## Search over biaxial strain in the (001) plane for a chosen band gap in Ga4As2PN (I-4)

Question: at which biaxial strain in the (001) plane does the band gap of Ga4As2PN (I-4) reach 0.492 eV, within 0.010 eV? Answered by calculations with PBEsol in VASP 6.6.1. Only the following settings are open for runs: -1, 0, +1 and +2 %.

Run 1, at +1 %, gives 0.317 eV. Result too low, direction unknown from one point. Run at +2 % gives 0.220 eV. The last two runs, joined by a straight line, put the target near -0.8 %. At -1 %, the nearest setting, the result is 0.497 eV. That meets the target 0.492 eV within tolerance. Search stopped after three runs.